**Matching a required surface energy within films with (100) faces that contain arsenic**

The search covers 11 films with (100) faces that contain arsenic. Surface energy is calculated successively with LDA in VASP until a value within 0.020 J/m² of 0.679 J/m² is found. Values of the mean nearest-neighbour distance, known from earlier calculations, are:

<table>
<tr><th>candidate</th><th>crystal structure</th><th>film</th><th>mean nearest-neighbour distance (Å)</th></tr>
<tr><td>GaIn2As3(100)</td><td>I-4m2</td><td>6.2 Å</td><td>2.53</td></tr>
<tr><td>In5SbAs2P2(100)</td><td>I-4m2</td><td>8.6 Å</td><td>2.57</td></tr>
<tr><td>Al2InSb2As(100)</td><td>I-4m2</td><td>6.4 Å</td><td>2.59</td></tr>
<tr><td>InPd2As(100)</td><td>Pmn2_1</td><td>5.3 Å</td><td>2.49</td></tr>
<tr><td>Al2InAs3(100)</td><td>I-4m2</td><td>4.1 Å</td><td>2.42</td></tr>
<tr><td>InPt2As(100)</td><td>Pmn2_1</td><td>3.7 Å</td><td>2.50</td></tr>
<tr><td>Al2GaAsN2(100)</td><td>I-4m2</td><td>6.8 Å</td><td>1.95</td></tr>
<tr><td>Al3As2P(100)</td><td>I-4m2</td><td>9.9 Å</td><td>2.38</td></tr>
<tr><td>Al3AsP2(100)</td><td>Imm2</td><td>3.9 Å</td><td>2.30</td></tr>
<tr><td>Ga3SbAsP(100)</td><td>Imm2</td><td>10.1 Å</td><td>2.41</td></tr>
<tr><td>B3SbAs2(100)</td><td>Imm2</td><td>3.5 Å</td><td>2.00</td></tr>
</table>

In earlier results for films with (100) faces that contain arsenic, mean nearest-neighbour distance and surface energy mostly move in opposite directions: a larger mean nearest-neighbour distance means a lower surface energy. This informs which candidate is tried.

Candidate 1: Al3As2P(100), result 0.962 J/m². Above target. A candidate with a larger mean nearest-neighbour distance is taken: Al2InSb2As(100), mean nearest-neighbour distance = 2.59 Å, giving 0.695 J/m². With 0.695 J/m², Al2InSb2As(100) meets the target of 0.679 J/m² after two runs.